This workflow searches 12 sheets that contain selenium for a minimum direct gap of 0.94 eV, accepting results within 0.05 eV. Each candidate is calculated in turn with r2SCAN+D3(BJ) in VASP 6.6.1.

Earlier calculations give the following values of mean nearest-neighbour distance for the candidates.

| candidate | form | mean nearest-neighbour distance (Å) |
|---|---|---|
| WMo3Se4S4 | single layer | 2.444 |
| WMo2Se3S3 | 2 layers | 2.438 |
| GaInSeS | parallel, Se over S | 2.490 |
| NbRhTe2Se2 | single layer | 2.575 |
| ZrSnSe2S2 | single layer | 2.599 |
| HfTeSe | 2 layers | 2.736 |
| Sb6Te7Se2 | 2 layers | 2.913 |
| In3Se2S | 2 layers | 2.594 |
| GeSn3Se8 | single layer | 2.646 |
| Zr2TiSe6 | single layer | 2.619 |
| HfSn2Se5S | 2 layers | 2.650 |
| SiSeS | 3 layers | 2.367 |

The choice of candidate is guided by earlier results for sheets that contain selenium: in these, the mean nearest-neighbour distance and minimum direct gap mostly move in opposite directions, so a larger mean nearest-neighbour distance points to a smaller minimum direct gap.

1. For the first candidate, In3Se2S, the result is 1.61 eV.
2. The result lies above the target. We therefore move to a larger mean nearest-neighbour distance and try HfTeSe (2.736 Å), which gives 0.96 eV.

This crystal meets the target of 0.94 eV, which concludes the search after two runs.